### Matching a wanted Fermi velocity within crystals that contain hafnium

This section looks for a Fermi velocity of 3.765 ×10⁵ m/s, within 0.200 ×10⁵ m/s, among 8 crystals that contain hafnium. We compute the Fermi velocity of each candidate separately, with MS2 in GPAW. Before these calculations, the structures were relaxed with a different method, PBEsol. We already know the mean atomic mass of every candidate. The values are listed here.

| candidate | structure | mean atomic mass (u) |
|---|---|---|
| HfInRh2 | Heusler | 124.8 |
| ZrHf | WC type | 134.9 |
| HfInCu2 | Heusler | 105.1 |
| HfN | rock salt | 96.2 |
| Hf2GeSn | R3m | 137.1 |
| HfAl | WC type | 102.7 |
| HfCrN2 | P4/mmm | 64.6 |
| HfInAg2 | Heusler | 127.3 |

The choice follows a trend seen in earlier results for crystals that contain hafnium. Those with a higher mean atomic mass mostly have a lower Fermi velocity.

The search begins with HfInAg2, which gives a Fermi velocity of 7.180 ×10⁵ m/s. The value exceeds the target. A higher mean atomic mass is called for. Hf2GeSn has 137.1 u and gives 2.752 ×10⁵ m/s. The last two results suggest, on a straight line, a mean atomic mass of about 134.9 u. So ZrHf comes next, with 134.9 u. It gives 3.644 ×10⁵ m/s. This is the crystal that was looked for. The search took three runs.